## Finding the pressure that gives NbWMo2S8 (Pmm2) a chosen lattice parameter b

The goal here is to find the pressure at which NbWMo2S8 (Pmm2) has a lattice parameter b of 11.38 Å, within 0.03 Å. We answer this with PBE+D3(BJ), using VASP 6.6.1. The runs can only be made at the following settings: 0, 1.5, 3 and 6 GPa.

As a starting point, we take 0 GPa. The result is 11.93 Å. We know that pressure usually shortens the lattice parameters. With the current value too high, this points to 3 GPa as the next setting, which gives 11.60 Å. The last two runs define a straight line, which crosses the target at about 5.0 GPa. At 6 GPa, the nearest available setting, the result is 11.38 Å. This is within the tolerance, so the search ends after three runs.